Among 11 crystals that contain carbon, we seek one with a bulk modulus of 199 GPa, allowing a deviation of 8 GPa. Each candidate is calculated separately with PET-OMat-S, using UPET. The following table lists the candidates together with their formation energy, which earlier calculations had already provided.

| candidate | structure | formation energy (eV/atom) |
|---|---|---|
| Hf4As4C | I4/mmm | -0.3744 |
| Nb4Cr2C3 | P-3m1 | -0.2881 |
| Ta2NbWMo2C3N3 | Cm | -0.4678 |
| AlMo3C2 | P6_3/mmc | -0.1107 |
| ZrTa4C5 | C2/m | -0.7212 |
| Hf2ZnC | P6_3/mmc | -0.6095 |
| Si3GeC2 | Cc | 0.1102 |
| Ta2VC3 | Immm | -0.5554 |
| Nb4V2C3 | P-3m1 | -0.4623 |
| Ti3SiC4 | P-43m | -0.0800 |
| MgTl2C2 | P-3m1 | 1.2550 |

In earlier results for crystals that contain carbon, a lower bulk modulus mostly appears together with a higher formation energy, and the search used this relation to decide which candidates to calculate. A first calculation, for Si3GeC2, returns 146 GPa. The value falls short, so Nb4Cr2C3 is calculated next, as its formation energy of -0.2881 eV/atom is lower. This gives 203 GPa. This crystal is therefore the one the search was looking for, found after two runs.